### On the strain along [100] under uniaxial stress required for a chosen transverse strain in Sc2Al3GaN6 (Cm)

For Sc2Al3GaN6 (Cm), the transverse strain is to be brought to -0.27 %, within 0.03 %, by varying the strain along [100] under uniaxial stress. Calculations with MACE-MPA-0 in MACE supply the values. Calculations are available only at -1, -0.5, +0.5 and +1 %.

A first calculation at -1 % yields 0.30 %. It is established that a crystal that is stretched in one direction usually shrinks across it. With the value so far too high, the search continues at -0.5 %. The result is 0.14 %. A linear estimate from the last two results puts the target near +0.78 %. The closest setting available, +1 %, gives -0.28 %. The search ends here, after three runs. The result is within the tolerance.